We have 11 crystals that contain aluminium and want one whose bulk modulus is 61.11 GPa, give or take 5.00 GPa. The bulk modulus is calculated with PET-OMat-S in UPET, one candidate at a time.

Earlier calculations already give the formation energy of each candidate, listed below.

\begin{tabular}{lrr}
\hline
candidate & structure & formation energy (eV/atom) \\
\hline
AlIn5As6 & Pmm2 & -0.268 \\
AlGa2In3N6 & C2/m & -0.012 \\
Al3In3PN5 & P3m1 & -0.454 \\
Al6CoNi3 & P3m1 & -0.575 \\
Al2Ga3InN6 & Cm & -0.703 \\
Al6Co2CuPt3 & Pmm2 & -0.705 \\
Sc4AlInN6 & C2/m & -1.406 \\
Al8As7P & Pmm2 & -0.496 \\
AlGaSbP & Pmm2 & -0.265 \\
AlSb & wurtzite & -0.143 \\
Al8SbAs7 & Pm & -0.423 \\
\hline
\end{tabular}

For crystals that contain aluminium, past results suggest that a lower bulk modulus usually comes with a higher formation energy. We pick candidates with that in mind.

Starting with Al6CoNi3, we get a bulk modulus of 133.99 GPa. Too high. Going to a higher formation energy, we tried AlSb (-0.143 eV/atom) and got 47.01 GPa. A straight line through the last two results puts the target at a formation energy of about -0.213 eV/atom. Of the candidates left, AlGaSbP comes closest, with -0.265 eV/atom, and it gives 58.98 GPa. That matches the target of 61.11 GPa, so this crystal is our answer and the search is done.